Among 11 crystals of space group P3m1 that contain phosphorus, the task is to identify a crystal whose minimum direct gap equals 2.15 eV within 0.08 eV. Each candidate in turn is calculated with r2SCAN in GPAW 26.7.0. Before these calculations, the structures were relaxed with a different method, PBE.

The following table gives the mean atomic mass of each candidate, which is known beforehand.

```
candidate   mean atomic mass (u)
GaIn2As2P                     80
AlGa5As2P4                    54
Ga3AsP2                       58
GaInAsP                       73
B2PN                          17
Al3AsP2                       36
Al4As3P                       45
Ga2AsP                        61
K2Mg2SbP                      47
Al2SbP                        52
In3AsP2                       80
```

Earlier results for crystals of space group P3m1 that contain phosphorus indicate that a higher mean atomic mass mostly goes together with a smaller minimum direct gap. The choice of candidates was based on this. The first calculation is made for Al3AsP2 and gives 2.81 eV. The value exceeds the target, and the search therefore moves to a higher mean atomic mass. For Al2SbP, with a mean atomic mass of 52 u, the result is 0.63 eV. A linear estimate from the two most recent results places the target near a mean atomic mass of 41 u. Among the crystals left, Al4As3P, with 45 u, is closest and yields 2.20 eV. Since this lies within the tolerance, the crystal in question is the one sought, and the search stops after three runs.